## WMoSe2S2 (single layer): which biaxial strain in its plane gave the minimum direct gap we were after

What we set out to find was the biaxial strain in its plane that brought the minimum direct gap of WMoSe2S2 (single layer) to 1.53 eV within 0.02 eV, using PBEsol calculations in GPAW. All the crystal structures had been relaxed beforehand with PBE, and those were the structures the calculations used. Only the settings 0, +0.8, +1.6 and +3.2 % are admissible for the calculations.

Our first try was at +3.2 %, which came out at 1.30 eV. That first run, at the outermost setting, gave a value that was too low. Nothing lay past it, so we went the other way to +1.6 %, and the result was 1.44 eV. A straight line through the last two runs reached the target at about +0.57 %. The nearest setting available was +0.8 %, and it gave 1.53 eV. That was within the tolerance, so we stopped there.